We look among 9 sheets that contain tin for one with an energy above the bulk of 0.25 J/m², within 0.01 J/m². The candidates are calculated one after the other with LDA, using CP2K.

The table below lists the mean nearest-neighbour distance of each candidate, taken from earlier calculations.

| candidate | form | mean nearest-neighbour distance (Å) |
|---|---|---|
| SiSnTe2S2 | single layer | 2.48 |
| TiSn2Se2S4 | 2 layers | 2.49 |
| ZrSnSe3S | 2 layers | 2.60 |
| ZnSnSe2 | single layer | 2.53 |
| MoSnS4 | 2 layers | 2.42 |
| SnF4 | 2 layers | 1.93 |
| SnO | 4 layers | 2.21 |
| SnS2 | 2 layers | 2.55 |
| TiSnSe4 | 2 layers | 2.56 |

The choice is guided by earlier results for sheets that contain tin, in which those with a larger mean nearest-neighbour distance mostly have a lower energy above the bulk.

First, MoSnS4 is calculated, giving 0.43 J/m². As the result lies above the target, the next choice is ZrSnSe3S, with a larger mean nearest-neighbour distance of 2.60 Å. It gives 0.23 J/m². From the last two results, a straight line suggests a mean nearest-neighbour distance of about 2.58 Å. The remaining candidate closest to this is TiSnSe4 (2.56 Å), giving 0.23 J/m². That is too low, so the next candidate is a crystal with a smaller mean nearest-neighbour distance: ZnSnSe2, whose mean nearest-neighbour distance is 2.53 Å. It gives 0.25 J/m². This is the crystal that was sought, so the search stops after four runs.